A series of PBE calculations in GPAW 26.7.0 was undertaken to establish the strain along [100] under uniaxial stress at which the band gap of GeSnO4 (Cmmm) lies within 0.01 eV of 0.74 eV. The geometries were not relaxed in the present calculations. They had been relaxed earlier with PBEsol. The available settings are limited to 0, +1.5, +3 and +4.5 %, and calculations at intermediate values are not possible.

The initial run was made at +3 % and produced 0.82 eV.

The value exceeds the target, but from one run it cannot be told which way to go. A second calculation at +4.5 % was carried out for this reason and yielded 0.74 eV.

This value agrees with the target of 0.74 eV within the tolerance, and the search ends here.